# Screening crystals of three elements for a given band gap on the k-point mesh

We look for a band gap on the k-point mesh of 1.65 eV, within 0.10 eV, among 12 crystals of three elements. Each candidate is calculated in turn with PBE+U in VASP 6.6.1. Zero stands for any gap under 0.1 eV.

From previous calculations, the formation energies of the candidates are:

```
candidate,structure,formation energy (eV/atom)
Y2MnO4,Cmce,-3.228
GdErFe4,P-3m1,-0.060
Eu2Zn5In,Cmcm,-0.268
Eu3Mg3Sb4,I-43d,-0.622
Gd4Al16Ni3,P4/mmm,-0.464
Gd3AuB4,Immm,-0.181
La2Mn2O7,Cmc2_1,-2.805
EuIBr,Pnma,-2.174
Sc2Cr2O7,I4_1/amd,-2.844
Ta2Fe4O9,P1,-2.392
ErVO3,Pnma,-3.315
Mn2GeO4,P2_12_12_1,-2.111
```

Earlier results for crystals of three elements show that those with a higher formation energy mostly have a smaller band gap on the k-point mesh. This guides the choice of the next candidate. Candidate 1 is ErVO3. The calculation gives 1.94 eV. That is above the target, so the next candidate has a higher formation energy: Sc2Cr2O7, at -2.844 eV/atom. It gives 0.83 eV. Through the last two results a straight line suggests a formation energy near -3.192 eV/atom. Y2MnO4, at -3.228 eV/atom, is the nearest of the remaining candidates and gives 1.66 eV. This crystal is the one that was looked for, so the search stops here.